The aim is to find, among 15 crystals of four elements, a crystal whose Debye temperature is 373 K to within 10 K. Each candidate is calculated in turn with PET-OMat-S using UPET 0.3.1.

The candidates and their volumes per atom, as obtained in earlier calculations, are as follows:

```
candidate             volume per atom (Å³)
TiNiRuSi2 (I-4m2)                     14.1
FeNiPtW (P4mm)                        13.7
Ti4Al2BiSb (Pmm2)                     18.5
In4SbAsP2 (Amm2)                      29.7
Li4Zn4As3P (P-43m)                    17.2
CsSnI2Cl (Pmmm)                       44.1
In3SbAsP (P3m1)                       30.8
TiTaAl9W (Fmm2)                       15.6
GaIn2SbN2 (Imm2)                      19.5
Ti3TaNb4Ru8 (P4mm)                    15.5
Fe5Co2PdPt2 (P4/mmm)                  13.0
Zn2Pb2As3P (C2)                       26.9
Fe4Co2NiPt (Amm2)                     12.1
LiZrSiP (P4/nmm)                      15.8
MnFe6NiPt2 (P4mm)                     12.3
```

Among crystals of four elements, earlier results indicate that a larger volume per atom usually goes with a lower Debye temperature. That trend is used to guide the search. First up is CsSnI2Cl, with a result of 108 K. Being too low, this calls for a candidate with a volume per atom that is smaller. Zn2Pb2As3P, at 26.9 Å³, gives 221 K. The value falls short, so the next choice is Ti3TaNb4Ru8, whose volume per atom of 15.5 Å³ is smaller. Its result is 370 K. This is the one we were after, which ends the search after three runs.